The aim is to find the biaxial strain in the (11-20) plane at which the volume per atom of InN (wurtzite) reaches 15.098 Å³, to within 0.030 Å³. Calculations with WC in Quantum ESPRESSO 7.5 are used for this. No settings other than -3.6, -2.4, -1.2 and 0 % are available for calculation.

Starting at 0 % gives 15.463 Å³. With the result too high and given that stretching a crystal usually gives it more volume, the search moves to -2.4 %: 15.083 Å³. The result is close enough to the target, and no further runs are needed.